### Pressure and the band gap of KBr (rock salt)

The task is to find the pressure at which the band gap of KBr (rock salt) reaches 4.631 eV, within 0.030 eV. PBE+D3(BJ) calculations in ABINIT provide the answer. The setup permits calculations at 0, 1, 2 and 4 GPa and at no other settings.

Starting at 2 GPa, the result is 4.767 eV. Too high. Since one point does not fix the direction, a second run at 4 GPa follows and yields 4.988 eV.

A straight line through the last two runs reaches the target at about 0.8 GPa. The nearest available setting is 1 GPa, which gives 4.634 eV. The result lies within the tolerance, which ends the search after three runs.

The runs described above appear below in chronological order.

\begin{tabular}{lr}
\hline
pressure (GPa) & band gap (eV) \\
\hline
2 & 4.767 \\
4 & 4.988 \\
1 & 4.634 \\
\hline
\end{tabular}